# Finding the pressure that gives Al6CuIr (P-6m2) a chosen density

We seek the pressure at which Al6CuIr (P-6m2) has a density of 5.83 g/cm³, to within 0.02 g/cm³. The answer comes from MACE-MPA-0 calculations run in MACE. No settings other than 0, 2.5, 5 and 7.5 GPa can be run.

Starting at 0 GPa, the calculation returns 5.61 g/cm³. So far the value is too low. The relevant fact is that pressure raises the density. Accordingly, 5 GPa is tried next. Its result is 5.84 g/cm³. This result is within the tolerance. No further run is needed. The exact target of 5.83 g/cm³ would correspond to about 4.78 GPa, by interpolation between the runs.